Finding a crystal with a given band gap among crystals of two elements

This study searches among 10 crystals of two elements for one with a band gap of 5.22 eV, to within 0.20 eV, calculating candidates one by one with GLLB-SC in GPAW. The geometries of the crystals come from an earlier relaxation with PBEsol.

The following table lists the candidates together with their known mean atomic mass.

| candidate | structure | mean atomic mass (u) |
|---|---|---|
| SnO2 | C2/c | 50 |
| Ta2O5 | Pmm2 | 63 |
| SiSn | P6_3mc | 73 |
| Al2O3 | P3_121 | 20 |
| GeS | R3m | 52 |
| AgH | wurtzite | 54 |
| Li2Se | antifluorite | 31 |
| GeO2 | I4_1/amd | 35 |
| In2O3 | C2/m | 56 |
| TiO2 | P6_222 | 27 |

Among crystals of two elements, a higher mean atomic mass has mostly gone together with a smaller band gap in earlier results, and the search uses this as a guide.

The first candidate is GeO2, and its band gap comes out as 4.51 eV. The result lies below the target, so the next choice is Li2Se, with a lower mean atomic mass of 31 u. This gives 5.24 eV. Li2Se meets the target of 5.22 eV with 5.24 eV, after two runs.